Target: a density of states near the Fermi level of 0.366 states/eV per atom, give or take 0.010 states/eV per atom. Candidates: 11 crystals of space group Cm that contain antimony. Method: PBEsol in Quantum ESPRESSO, one crystal per run.

The table lists the mean nearest-neighbour distance of every candidate, taken from earlier calculations.

| candidate | mean nearest-neighbour distance (Å) |
|---|---|
| Cu3Sn2Sb2 | 2.67 |
| Al2GaSb2N | 2.17 |
| AuHgPbSb2 | 2.78 |
| WMoSbP3 | 2.38 |
| Ni3Sn2Sb2 | 2.57 |
| GaInSb2 | 2.69 |
| In2SbN | 2.33 |
| AlB3SbN3 | 1.67 |
| Pd3Sn2Sb2 | 2.69 |
| In4BiSbP2 | 2.63 |
| Au3Sn2Sb2 | 2.84 |

Earlier results on crystals of space group Cm that contain antimony link the two properties. Where the mean nearest-neighbour distance is larger, the density of states near the Fermi level is mostly higher as well, and this guides which candidate to try. We start with In2SbN, which gives 0.192 states/eV per atom. Since that is too low, we pick a crystal with a larger mean nearest-neighbour distance, namely AuHgPbSb2 at 2.78 Å. It gives 0.391 states/eV per atom. Too high. So next a crystal with a smaller mean nearest-neighbour distance: GaInSb2, whose mean nearest-neighbour distance is 2.69 Å. It gives 0.408 states/eV per atom. That is further off, although the mean nearest-neighbour distance of GaInSb2 pointed the other way. So the mean nearest-neighbour distance is only a guide. The search continues. Since that is too high, we pick a crystal with a smaller mean nearest-neighbour distance, namely In4BiSbP2 at 2.63 Å. It gives 0.091 states/eV per atom. Below target. Next is Cu3Sn2Sb2, with a larger mean nearest-neighbour distance of 2.67 Å. Result: 0.376 states/eV per atom. This is the crystal that was sought, with a value matching 0.366 states/eV per atom.